Among 10 crystals of space group Pmn2_1, we seek one with a maximum zone-centre phonon frequency without LO shift of 152.31 cm⁻¹, allowing a deviation of 20.00 cm⁻¹. Each candidate is calculated separately with MACE-MPA-0+D3(BJ), using MACE.

The table below gives the mean atomic mass of each candidate, which was already known before the search began.

```
candidate   mean atomic mass (u)
Sb2AsBr2Cl                 85.62
HfGeO4                     52.52
LiGaS2                     35.20
In2TeSe                   109.05
ScBN2                      20.95
HgCdTe2                   142.05
CdHgS2                     94.28
In2SeS                     85.17
Bi2IClO2                  102.05
ScTiO3                     28.16
```

Earlier results for crystals of space group Pmn2_1 show that those with a higher mean atomic mass mostly have a lower maximum zone-centre phonon frequency without LO shift, and this guided the choice of candidates.

The first candidate is Bi2IClO2, which gives 482.07 cm⁻¹.

To bring the value down, the search turns to HgCdTe2, which has a higher mean atomic mass of 142.05 u. Its result is 145.13 cm⁻¹.

With this the search ended, since this crystal meets the target of 152.31 cm⁻¹, after two runs in total.